This search determines the pressure that gives CaTi2PbO6 (P4mm) a lattice parameter c of 9.473 Å within 0.080 Å. Each run is a MACE-MPA-0 calculation in MACE. Only the following settings can be computed: 0, 2.5, 5, 7.5 and 10 GPa.

The initial run is at 7.5 GPa. It gives 7.885 Å. The value so far is too low. Since pressure usually shortens the lattice parameters, the next setting is 2.5 GPa, which gives 8.151 Å.

The previous step did not go far enough, so 0 GPa is tried next, with the result 9.509 Å. This meets the target within the tolerance. The search ends after three runs. An interpolation between the runs puts the exact value of 9.473 Å at about 0.07 GPa.